**Looking through films with (010) faces that contain phosphorus for the required ionisation energy**

The question is which of 11 films with (010) faces that contain phosphorus has an ionisation energy of 3.808 eV, within 0.080 eV. I answer it by calculating the candidates one after another with r2SCAN in the unnamed code.

Before choosing, I collected the band gap of each candidate from earlier calculations, as shown in the following table.

\begin{tabular}{lrrr}
\hline
candidate & crystal structure & film & band gap (eV) \\
\hline
La5As4P(010) & Immm & 9.1 Å & 0.149 \\
AlGaAsP(010) & Cm & 5.9 Å & 0.702 \\
AlGa3As2P2(010) & Cm & 5.9 Å & 0.647 \\
GaInAsP(010) & Cm & 10.3 Å & 1.542 \\
GaAlP2(010) & Pmc2\_1 & 6.7 Å & 2.127 \\
CoP2(010) & P2\_1/c & 11.1 Å & 0.228 \\
Ba3P4(010) & Fdd2 & 13.8 Å & 0.673 \\
MgGeP2(010) & Pna2\_1 & 12.2 Å & 1.677 \\
Al6As5P(010) & Cm & 12.1 Å & 1.421 \\
AlGa3P2N2(010) & Cm & 8.8 Å & 1.720 \\
Ga2InAsP2(010) & Imm2 & 6.0 Å & 0.249 \\
\hline
\end{tabular}

For films with (010) faces that contain phosphorus, the ionisation energy is mostly higher where the band gap is larger, according to earlier results. This guided my choice.

Starting with AlGa3P2N2(010), I get 5.551 eV for the ionisation energy.

Since the result is too high, I moved to Ga2InAsP2(010), whose band gap is smaller at 0.249 eV. The result is 5.287 eV.

The value is above the target. I therefore chose La5As4P(010), with its smaller band gap of 0.149 eV, and got 3.787 eV.

This crystal meets the target of 3.808 eV, and I stopped the search here.